We look for a crystal among 12 crystals of space group R-3 whose maximum zone-centre phonon frequency without LO shift is 904 cm⁻¹, within 20 cm⁻¹. The maximum zone-centre phonon frequency without LO shift is calculated with PBE, using VASP 6.6.1, for one candidate after the other.

The table below collects the mean nearest-neighbour distance of the candidates, taken from earlier calculations.

```
candidate  mean nearest-neighbour distance (Å)
AlGaO3                                   1.899
Ir3RuO8                                  2.006
CaPdCl6                                  2.406
KSbN2O8                                  1.558
Li2TaPO6                                 1.802
MgSnO3                                   2.064
Na2TaSbO6                                2.073
RbAsF6                                   1.926
CaTiO3                                   1.972
Li2NbVO6                                 1.924
ZnGeCl6                                  2.368
La2WO6                                   2.027
```

In earlier results for crystals of space group R-3, the mean nearest-neighbour distance and the maximum zone-centre phonon frequency without LO shift mostly move in opposite directions, so a larger mean nearest-neighbour distance points to a lower maximum zone-centre phonon frequency without LO shift. This guides the choice. For Na2TaSbO6, the first candidate, the calculated maximum zone-centre phonon frequency without LO shift is 864 cm⁻¹. Since the result is below the target, we look for a smaller mean nearest-neighbour distance. La2WO6, at 2.027 Å, gives 818 cm⁻¹. Against the rule of thumb, La2WO6 took us further from the target. The mean nearest-neighbour distance is clearly not the only factor, so the search continues. Since the result is below the target, we look for a smaller mean nearest-neighbour distance. RbAsF6, at 1.926 Å, gives 646 cm⁻¹. The result for RbAsF6 went the wrong way, despite the rule of thumb. The mean nearest-neighbour distance alone does not settle the question, so we keep searching. Since the result is below the target, we look for a smaller mean nearest-neighbour distance. KSbN2O8, at 1.558 Å, gives 1331 cm⁻¹. The linear estimate from the last two results is a mean nearest-neighbour distance of about 1.787 Å. The closest remaining candidate is Li2TaPO6, with 1.802 Å, and it yields 904 cm⁻¹. The search ends here, as this crystal matches what we were looking for.